Which of the crystals with the antifluorite structure has the wanted density

Using PBEsol in the unnamed plane-wave code, we calculate the density of 12 crystals with the antifluorite structure one by one until we find a density of 2.66 g/cm³ within 0.20 g/cm³.

The table lists the mean atomic mass of the candidates, which is known in advance.

| candidate | mean atomic mass (u) |
|---|---|
| Na2Te | 57.9 |
| Al2Pt | 83.0 |
| K2Se | 52.4 |
| Mg2C | 20.2 |
| Na2I | 57.6 |
| In2Au | 142.2 |
| Mg2B | 19.8 |
| K2Ir | 90.1 |
| Ag2S | 82.6 |
| K2Te | 68.6 |
| Rb2Te | 99.5 |
| Mg2Ge | 40.4 |

Previous results for crystals with the antifluorite structure indicate that the density is mostly higher when the mean atomic mass is higher. That helps us choose among the candidates. Our first candidate, K2Ir, gives 4.12 g/cm³. The value exceeds the target. Next is K2Te, with a lower mean atomic mass, namely 68.6 u. The calculation gives 2.58 g/cm³. So this is the crystal we were looking for.